### Searching among crystals of three elements for a given minimum direct gap

Which of the 13 crystals of three elements has a minimum direct gap of 1.7 eV, within 0.1 eV? We calculate the minimum direct gap of one candidate after another with MS2 in GPAW. All structures had been relaxed with rev-vdW-DF2 before the properties were calculated with a different method. The table below gives the mean atomic mass of each candidate, which is already known.

| candidate | structure | mean atomic mass (u) |
|---|---|---|
| MnPS3 | C2/m | 36.4 |
| Ge2Sb2Te5 | P-3m1 | 114.1 |
| Mn4Te3Se | P4mm | 85.2 |
| MoTeSe | P6_3mc | 100.8 |
| Sc4GeTe7 | P-3m1 | 95.5 |
| SnPbO3 | P4mm | 74.8 |
| MoTeSe | P3m1 | 100.8 |
| GeSnS2 | Pmc2_1 | 63.9 |
| HfPbO3 | P4mm | 86.7 |
| SnPbO2 | Cmc2_1 | 89.5 |
| In2PCl | P-6m2 | 74.0 |
| GeBi4Te7 | P-3m1 | 150.1 |
| Zr2SeS3 | P3m1 | 59.6 |

Within crystals of three elements, those with a higher mean atomic mass have in earlier results mostly shown a smaller minimum direct gap, so the mean atomic mass serves as a guide when choosing among the candidates.

The search starts with Sc4GeTe7, for which the result is 1.2 eV.

That is too low, so the next candidate should have a lower mean atomic mass: SnPbO3, with 74.8 u, which gives 2.5 eV.

The linear estimate from the last two results is a mean atomic mass of roughly 87.5 u. Among those left, HfPbO3, at 86.7 u, is nearest, and its calculation gives 2.6 eV.

This goes against the rule of thumb, since HfPbO3 lands further from the target. Other things than the mean atomic mass matter too, and the search carries on. Since the result is above the target, we turn to a crystal with a higher mean atomic mass, namely SnPbO2 (89.5 u). It gives 1.6 eV.

We have therefore found the crystal in question and can stop here.